Matching a target Debye temperature within crystals that contain silicon

The question is which of 8 crystals that contain silicon has a Debye temperature of 374.7 K, within 20.0 K. The Debye temperature is calculated with PET-OMat-S in UPET, one candidate at a time. The mean atomic mass is available for all candidates. The table shows it.

| candidate | mean atomic mass (u) |
|---|---|
| Si5GeP2N6 (Pm) | 25.6 |
| Ta2SiN (P4/mmm) | 101.0 |
| Y2Pd2SiTe (R3m) | 91.1 |
| Co2RuSi6 (Immm) | 43.0 |
| Nb6SiPb (Pm-3) | 99.1 |
| PdSi (CsCl type) | 67.3 |
| MoSi3C4 (P-43m) | 28.5 |
| WSi (WC type) | 106.0 |

The choice of candidates relies on earlier results for crystals that contain silicon. There, the Debye temperature mostly falls as the mean atomic mass rises. Those with a higher mean atomic mass mostly have a lower Debye temperature.

1. The search starts with WSi. The calculated Debye temperature is 347.7 K.
2. Too low. The next pick is Ta2SiN, whose mean atomic mass is lower, at 101.0 u. It gives 350.8 K.
3. The target should lie near a mean atomic mass of 62.5 u, by a straight line through the last two results. PdSi has 67.3 u, the nearest value left. The calculation gives 205.2 K.
4. PdSi did not bring the result closer. The mean atomic mass is only a rough guide. Since the value is too low, Co2RuSi6 follows. Its mean atomic mass of 43.0 u is lower. The calculation gives 386.6 K.

This is the crystal looked for. The search concludes.